The task: find the share of Se replaced by S at which LiIn2BiSe2 (I-4m2) has a transverse speed of sound of 1.66 km/s, give or take 0.01 km/s. Each trial is an r2SCAN calculation run in the unnamed plane-wave code. The available settings are limited to 0, 25, 50, 75 and 100 %.

Run one is at 50 % and yields 1.71 km/s. We are above the target and need a second point to find the direction. At 0 %, the result is 1.66 km/s. That is within the tolerance of the target, so no further runs are needed.